# Which of the crystals that contain gallium has the wanted band gap

Question: which of 10 crystals that contain gallium has a band gap of 0.416 eV, within 0.040 eV? The band gap is calculated with PBE+D3(BJ) in VASP 6.6.1, one candidate at a time. Relaxation of the structures was done earlier, with PBE. Known mean atomic mass for each candidate:

| candidate | mean atomic mass (u) |
|---|---|
| AlGaIn2P4 (P3m1) | 56.28 |
| Al2Ga2As3P (R3m) | 56.14 |
| AlGa2P3 (Imm2) | 43.23 |
| Ga2S3 (R-3c) | 47.13 |
| GaIn2BP4 (Pm) | 54.26 |
| AlGaIn2Sb4 (P3m1) | 101.67 |
| Al2Ga2Cu7 (P-6m2) | 58.02 |
| GaSb (zinc blende) | 95.74 |
| AlGaIn2As4 (P3m1) | 78.25 |
| GaInP2 (R-3m) | 61.62 |

For crystals that contain gallium, earlier results indicate that the band gap is mostly smaller where the mean atomic mass is higher. The search uses this to decide which candidate to try.

The first candidate is AlGaIn2P4. Its band gap is 0.670 eV.

Above the target. A higher mean atomic mass is needed, so GaInP2 comes next, with 61.62 u. Its result is 0.000 eV.

A straight line through the last two results puts the target at a mean atomic mass of about 58.30 u. Of the candidates left, Al2Ga2Cu7 comes nearest, with 58.02 u. It gives 0.000 eV.

No match found. Going by the results so far and the search rule, the wanted crystal should have a mean atomic mass from 56.28 u to 58.02 u. No untried candidate has a mean atomic mass in this range. The closest result was 0.670 eV, for AlGaIn2P4.